The volume per atom of TiCu (P4/nmm) is to reach 13.718 Å³ within 0.010 Å³. The biaxial strain in the (100) plane needed is found by calculations with PBEsol in VASP. Runs are possible only at -1, -0.5, 0, +0.5 and +1 %.

At 0 %: 13.827 Å³. The value so far is too high. Since stretching a crystal usually gives it more volume, the next setting is -0.5 %, which gives 13.774 Å³.

A straight line through the last two results points to about -1.03 %. The nearest setting, -1 %, gives 13.721 Å³. That matches 13.718 Å³ within tolerance, and the search stops here, after three runs.